The aim is to find the thickness of a film with (11-20) faces at which MgSiN2 (R3m) has a surface energy of 1.13 J/m² within 0.01 J/m², using PBEsol calculations in VASP 6.6.1. Runs are available only at 4.6, 6.2, 7.7 and 9.2 Å.

We begin at 4.6 Å and obtain 1.44 J/m². With the first run at an end of the range and its result too high, the remaining candidates lie on one side. 7.7 Å is run next and gives 1.13 J/m². This is within the tolerance, and the search ends.